The aim is to identify the biaxial strain in the (010) plane for which the minimum direct gap of Sr2HfTiO6 (Pmm2) equals 3.332 eV to within 0.030 eV. This is addressed by calculations with VASP 6.6.1 at the r2SCAN+rVV10 level. The crystal structures were relaxed beforehand with r2SCAN. Only the settings -1.5, 0, +1.5 and +3 % could be sampled in the runs.

The search is started at -1.5 %, which yields 2.840 eV. Since the value at the extreme setting used first was too low, the search was continued on the only remaining side, with +1.5 %. A value of 3.274 eV was obtained.

The previous step went in the right direction but not far enough. The next calculation is therefore performed further on, at +3 %, and gives 3.350 eV. This is within the tolerance of the target, 3.332 eV, and the search was ended after three runs.